Finding the biaxial strain in the (100) plane that gives Zr2Hf2NbC3N2 (Imm2) a desired density

At which biaxial strain in the (100) plane does the density of Zr2Hf2NbC3N2 (Imm2) come to 10.123 g/cm³, within 0.030 g/cm³? We settle this by calculations with PET-OMat-S in UPET. Calculations are available only at the following settings: -4.5, -3, -1.5 and 0 %.

The first run, at 0 %, gives 9.497 g/cm³. The value so far is too low. Since stretching a crystal usually lowers its density, the next setting to try is -3 %, which gives 9.906 g/cm³. From a linear estimate based on the last two runs, the target should be reached near -4.6 %. The closest setting we can use is -4.5 %, and it yields 10.117 g/cm³. This is within the tolerance, so the search ends here after three runs.

It is useful to see these runs side by side, so the table below repeats each of them in the order in which it was made.

| strain (%) | density (g/cm³) |
|---|---|
| 0 | 9.497 |
| -3 | 9.906 |
| -4.5 | 10.117 |